### Finding the pressure that gives H4C5 (P2_1/c) a chosen minimum direct gap

We want to find the pressure at which H4C5 (P2_1/c) has a minimum direct gap of 2.90 eV, with a tolerance of 0.01 eV. To do this, we run rVV10 calculations in the unnamed code at several settings. Only a fixed set of settings is available for the runs, namely 0, 0.5, 1 and 1.5 GPa.

We begin at 0 GPa and obtain 3.02 eV. We started at the edge of the range of settings. That result was too high, which left only the settings on one side as candidates. Of these, 1 GPa came next, with a result of 2.94 eV. A linear estimate from the last two runs puts the target at roughly 1.50 GPa. The nearest setting available is 1.5 GPa, and the run there yields 2.90 eV. The value is within the tolerance, which completes the search after three runs.

For reference, all of these runs are collected in the following table, in the order they were carried out.

```
pressure (GPa),minimum direct gap (eV)
0,3.02
1,2.94
1.5,2.90
```